The aim is to find which of 10 crystals that contain germanium has a density of 5.19 g/cm³, to within 0.30 g/cm³. The density is calculated for one candidate at a time with PBE in SIESTA.

For each candidate, the mean atomic mass is available in advance, as follows.

\begin{tabular}{lrr}
\hline
candidate & structure & mean atomic mass (u) \\
\hline
HfTi3Si2Ge2 & Pm & 65.44 \\
Si3Ge8Sn3 & Cm & 72.96 \\
Zr2Ge3Pb4C3 & P3m1 & 105.43 \\
TiPt7Si5Ge3 & Pm & 110.73 \\
Ge2SnO6 & C2 & 40.00 \\
Pd2Pt4Ge3 & Amm2 & 134.56 \\
VMoSi2Ge2 & F222 & 58.05 \\
RuGe & CsCl type & 86.85 \\
Si5Ge3Sn2 & R3m & 59.57 \\
PdIr2RuGe4 & Pm & 110.31 \\
\hline
\end{tabular}

Earlier results for crystals that contain germanium show that those with a higher mean atomic mass mostly have a higher density, and this guides the choice of candidates.

A first calculation, for Pd2Pt4Ge3, returns 14.09 g/cm³. With the value above the target, a candidate with a lower mean atomic mass is needed, and VMoSi2Ge2 (58.05 u) gives 6.70 g/cm³. A straight line through the two most recent results gives an estimated mean atomic mass of 42.42 u for the target. Ge2SnO6, whose mean atomic mass of 40.00 u is the nearest available, gives 4.35 g/cm³. No crystal meeting the requirement was identified. The results gathered so far, together with the selection rule, indicate a mean atomic mass in the range 40.00 u to 58.05 u. There is no untried candidate in that range. Of the crystals examined, Ge2SnO6 came nearest, at 4.35 g/cm³.